Using WC in SIESTA, the effective electron mass is calculated for candidates from 9 crystals that contain arsenic in turn until one lies within 0.04 mₑ of 0.19 mₑ. Geometries come from a prior relaxation with PBE. The following values of the minimum direct gap come from earlier calculations on the candidates.

\begin{tabular}{lrr}
\hline
candidate & structure & minimum direct gap (eV) \\
\hline
Ba2As2O5 & P2\_1/c & 3.06 \\
Al6InAs6P & Imm2 & 1.25 \\
AlGa5As2P4 & P3m1 & 0.78 \\
Al2BAsN4 & Pm & 2.38 \\
Al2Ga3As5 & I-4m2 & 0.72 \\
Mg2As2O7 & C2/m & 2.87 \\
Al2In3As2P3 & R3m & 0.53 \\
Al2GaAsN2 & P2\_1 & 2.01 \\
Al6BAs6P & Imm2 & 1.02 \\
\hline
\end{tabular}

Earlier results for crystals that contain arsenic show that those with a larger minimum direct gap mostly have a larger effective electron mass. This guides the choice of the next candidate. The first candidate is Al6BAs6P, with an effective electron mass of 0.39 mₑ. The value exceeds the target, so the search moves to a smaller minimum direct gap. Al2In3As2P3, at 0.53 eV, gives 0.06 mₑ. Fitting a straight line to the last two points gives a target minimum direct gap near 0.72 eV. Al2Ga3As5, with 0.72 eV, is the nearest candidate left and gives 0.05 mₑ. Against the trend, Al2Ga3As5 moves the result away from the target. The search continues, with minimum direct gap treated as a guide rather than a rule. To bring the value up, AlGa5As2P4 is calculated next, with a larger minimum direct gap of 0.78 eV. It yields 0.21 mₑ. This crystal meets the target, which ends the search.